Searching crystals of four elements for a target elastic constant C33

Among 12 crystals of four elements, one is sought whose elastic constant C33 is 295.8 GPa within 10.0 GPa. Calculations with PET-OMat-S in UPET 0.3.1 are run on one candidate after another. We have the mean nearest-neighbour distance for all candidates from earlier calculations. They are listed here.

<table>
<tr><th>candidate</th><th>structure</th><th>mean nearest-neighbour distance (Å)</th></tr>
<tr><td>TiVMnNi</td><td>P4mm</td><td>2.52</td></tr>
<tr><td>ZrTiVC2</td><td>R3m</td><td>2.14</td></tr>
<tr><td>GaB3P2N2</td><td>P3m1</td><td>1.81</td></tr>
<tr><td>TaNbMoC2</td><td>R3m</td><td>2.16</td></tr>
<tr><td>La2AlFeO6</td><td>R-3</td><td>2.03</td></tr>
<tr><td>Li2FeCoAs2</td><td>P-4m2</td><td>2.46</td></tr>
<tr><td>YSc2Al2N5</td><td>R-3m</td><td>2.19</td></tr>
<tr><td>YSc4InN6</td><td>P4mm</td><td>2.23</td></tr>
<tr><td>Mn6ZnGeC2</td><td>P4/mmm</td><td>2.06</td></tr>
<tr><td>Al8SbAs2P5</td><td>R3m</td><td>2.41</td></tr>
<tr><td>Mg4TiSiO8</td><td>P3m1</td><td>1.84</td></tr>
<tr><td>NaCrSeS</td><td>R3m</td><td>2.58</td></tr>
</table>

In earlier results for crystals of four elements, the elastic constant C33 was mostly lower where the mean nearest-neighbour distance was larger. This helps decide which candidate to try.

We start with La2AlFeO6 and get 219.2 GPa.

The result is too low. We move to Mg4TiSiO8, whose mean nearest-neighbour distance is smaller at 1.84 Å, and get 299.7 GPa.

This is the one. No further candidates are needed.